Among 11 crystals of space group Pmm2, the aim is to find one whose transverse speed of sound equals 1.464 km/s to within 0.100 km/s. Candidates are calculated one after another with MACE-MPA-0 in MACE 0.3.16.

Earlier calculations give the volume per atom of each candidate, listed in the following table.

| candidate | volume per atom (Å³) |
|---|---|
| SrCaNb2O6 | 13.466 |
| GaIn3P4 | 25.232 |
| Ga4SbAs2P | 24.267 |
| ZrTi2NbSi8 | 15.081 |
| HfSi2GeO8 | 9.565 |
| FeCuRe2 | 13.359 |
| Nb3Co3Ru5Mo | 14.283 |
| ScInN2 | 12.210 |
| In3Cu3Sb2 | 22.933 |
| Zr3HfC2N2 | 12.542 |
| CdHgSeS | 28.643 |

Within crystals of space group Pmm2, earlier results link a larger volume per atom to a smaller value of transverse speed of sound in most cases. The candidates are chosen accordingly. First, ZrTi2NbSi8 is calculated, giving a transverse speed of sound of 4.593 km/s. Because the result is too high, CdHgSeS is calculated next. Its volume per atom of 28.643 Å³ is larger, and it yields 1.461 km/s. With this result the search for a crystal matching 1.464 km/s is complete.